**Search among crystals that contain lanthanum for a given Debye temperature**

Sought: which of 11 crystals that contain lanthanum has a Debye temperature of 186.80 K, within 8.00 K. The Debye temperature is calculated with PET-OMAD-S in UPET 0.3.1, one candidate at a time.

Earlier calculations give the following values of mean nearest-neighbour distance for the candidates.

| candidate | mean nearest-neighbour distance (Å) |
|---|---|
| La2PTe (P4/mmm) | 3.10 |
| La4Se3S (Pm-3m) | 2.99 |
| La2InSi (Amm2) | 2.96 |
| KLaTe2 (R-3m) | 3.28 |
| LaSc3As4 (Pm-3m) | 2.82 |
| La2SbAs (P4/mmm) | 3.16 |
| LaAlSi (I4_1md) | 2.70 |
| La2CdPb (Amm2) | 3.16 |
| La2SO2 (P-3m1) | 2.52 |
| LaYRu4Si4 (Cmmm) | 2.53 |
| LaCuO2 (R-3m) | 1.95 |

Previous results for crystals that contain lanthanum indicate that a larger mean nearest-neighbour distance mostly comes with a lower Debye temperature. Candidates were chosen with this in mind. A first calculation, for LaAlSi, gives 356.37 K. To bring the result down, KLaTe2 is calculated next, with a larger mean nearest-neighbour distance of 3.28 Å. It gives 148.78 K. The result is too low, so a crystal with a smaller mean nearest-neighbour distance is taken next: La2PTe, with 3.10 Å. It gives 191.47 K. This crystal meets the target. The search was completed in three runs.